Picking from crystals that contain lead by elastic constant C13

Among 11 crystals that contain lead I want to find one with an elastic constant C13 of 66.31 GPa, within 1.00 GPa. The elastic constant C13 is computed with r2SCAN in VASP for one candidate after another. For each candidate the formation energy is already available from earlier calculations. I list them here.

```
candidate,formation energy (eV/atom)
Ga2CdPbAs4 (I-42m),-0.2342
BaPb2 (CdI2 type),-0.6570
Rh3Pb2Te2 (R-3m),-0.2423
BaPbO2 (P4/mmm),-1.9285
BaAlPb (P-6m2),-0.4608
SiGe2Pb (P-4m2),0.2044
MgSnPbSe3 (P3m1),-0.8012
MgSnPbS3 (P3m1),-0.8517
TiPbBi2O6 (R3),-1.8698
GeSnPb2 (P-4m2),0.1904
Ti2Pb2O5 (P4/mmm),-2.2795
```

I rely on a pattern seen earlier for crystals that contain lead: those with a higher formation energy mostly show a lower elastic constant C13.

To begin, I calculate MgSnPbS3 and obtain an elastic constant C13 of 47.19 GPa. The result is too low. The next candidate should have a lower formation energy, so I take BaPbO2, with -1.9285 eV/atom, and obtain 50.42 GPa. That is too low, so I turn to a crystal with a lower formation energy: Ti2Pb2O5, at -2.2795 eV/atom. It gives 65.97 GPa. This is near enough to 66.31 GPa, and I take this crystal as the one sought.